We search 8 crystals of space group P4/mmm that contain oxygen for one with a maximum atomic spin moment of 0.7 μB to within 0.1 μB. Candidates are calculated one after another using LDA in SIESTA 5.4.2. Prior to these calculations, the structures were relaxed with PBE.

As a starting point, the table below gives the density of states near the Fermi level of each candidate, taken from earlier calculations.

```
candidate  DOS within 0.2 eV of the Fermi level (states/eV per atom)
TiNbPb2O6                                                       0.25
MnNiO2                                                          0.73
Ca2TiCrO6                                                       0.31
Sr2TiRuO6                                                       0.39
BaSrRu2O6                                                       0.67
Ba2TiTaO6                                                       0.23
NbRuPb2O6                                                       0.37
Ba2VSbO6                                                        0.29
```

Among crystals of space group P4/mmm that contain oxygen, a higher density of states near the Fermi level has mostly gone together with a larger maximum atomic spin moment in earlier results, and the choice of candidates is guided by this.

1. For BaSrRu2O6, the first candidate, the maximum atomic spin moment comes out as 1.0 μB.
2. Since the result is too high, the next candidate should have a lower density of states near the Fermi level. We choose NbRuPb2O6, with 0.37 states/eV per atom, and obtain 0.7 μB.

With this result, the crystal sought has been found, after two runs in total.